# Search over biaxial strain in the plane normal to [001] for a wanted minimum direct gap of Si (diamond)

The aim of this search is to find the biaxial strain in the plane normal to [001] at which the minimum direct gap of Si (diamond) reaches 2.36 eV, within 0.02 eV. Each setting is checked by a calculation with r2SCAN in the unnamed code. No runs can be made between the listed settings, which are 0, +0.5, +1, +1.5, +2, +2.5 and +3 %.

A first calculation at +0.5 % yields 2.67 eV. This is too high, and a single run does not show which way the setting should move, so a second run follows at +2 %. It gives 2.47 eV. The linear estimate from the last two runs is about +2.83 %. Taking the nearest available setting, +3 %, the calculation gives 2.35 eV. Since the result falls inside the tolerance, the search is complete after three runs.